To find the pressure for which the lattice parameter c of HfWTe4 (P3m1) equals 13.704 Å within 0.040 Å, we run a series of rev-vdW-DF2 calculations in Quantum ESPRESSO 7.5. We can run calculations at 0, 2, 4 and 6 GPa, and at no other settings.

The search begins at 4 GPa, with a result of 13.141 Å. It is well established that pressure usually shortens the lattice parameters. With the current value too low, the sensible next choice is 2 GPa, and it yields 13.345 Å.

A straight line through the last two runs reaches the target at about −1.5 GPa. The nearest available setting is 0 GPa, which gives 13.691 Å. That is within the tolerance, so the search stops here.

The table below lists all of these runs in the order in which they were made.

| pressure (GPa) | c (Å) |
|---|---|
| 4 | 13.141 |
| 2 | 13.345 |
| 0 | 13.691 |